The 9 candidates are films that contain zirconium, and the aim is an ionisation energy of 7.60 eV within 0.10 eV. Calculations use HSE06@PBE in GPAW, one candidate per run. The geometries used here come from an earlier relaxation with PBEsol. Values of band gap from earlier calculations are given for each candidate in the table below.

| candidate | crystal structure | film | band gap (eV) |
|---|---|---|---|
| Ba2ZrO4(001) | I4/mmm | 6.7 Å | 3.992 |
| ZrS2(001) | P2_1/c | 6.2 Å | 2.188 |
| ZrSO(001) | P2_13 | 8.5 Å | 3.257 |
| Zr3Si3N6Cl2F4(010) | – | 7 Å, Cl at the surface | 4.265 |
| Sr2ZrHfO6(100) | I4/m | 8.6 Å | 5.266 |
| Li2ZrN2(10-11) | P-3m1 | 7.5 Å | 2.171 |
| ZrSnS4(110) | – | 8 Å, S at the surface | 1.857 |
| ZrSiO4(100) | I-4m2 | 3.7 Å | 5.593 |
| ZrPdSn(110) | half-Heusler | 4.5 Å | 0.717 |

Previous results for films that contain zirconium indicate that a larger band gap mostly comes with a higher ionisation energy. Candidates were chosen with this in mind.

Ba2ZrO4(001) is calculated first. Its ionisation energy comes out as 4.94 eV.

Too low. Next comes ZrSiO4(100), whose band gap is larger (5.593 eV). Result: 8.59 eV.

A linear estimate from the last two results places the target near a band gap of 5.159 eV. The closest remaining candidate, Sr2ZrHfO6(100) at 5.266 eV, gives 7.12 eV.

Result of the search: no match. The band gap of the wanted crystal is bounded by the results so far and by the search rule to the range from 5.266 eV to 5.593 eV. The untried candidates include no crystal in this range. The closest value, 7.12 eV, was obtained for Sr2ZrHfO6(100).